Out of 8 crystals of space group Cm that contain arsenic, I want one whose density comes to 5.529 g/cm³ within 0.030 g/cm³. The calculations use PBEsol in the unnamed code, and I do them for one candidate at a time.

Known values of the mean atomic mass for all candidates:

\begin{tabular}{lr}
\hline
candidate & mean atomic mass (u) \\
\hline
Ga4Sb3As & 89.9 \\
AlIn2AsP2 & 65.6 \\
Ga2AsP & 61.3 \\
In2BAsP2 & 62.9 \\
In6Sb3As2P & 102.9 \\
Ga4SbAs3 & 78.2 \\
Ga2SbAs & 84.0 \\
GaIn2AsP2 & 72.7 \\
\hline
\end{tabular}

For crystals of space group Cm that contain arsenic, earlier results link a higher mean atomic mass to a higher density in most cases. That guided which candidate I took. Starting with Ga2AsP, I obtain a density of 4.776 g/cm³. That is too low, so the next candidate should have a higher mean atomic mass. I chose Ga4Sb3As, whose mean atomic mass is 89.9 u. It gives 5.527 g/cm³. This crystal meets the criterion, so I stopped after two runs.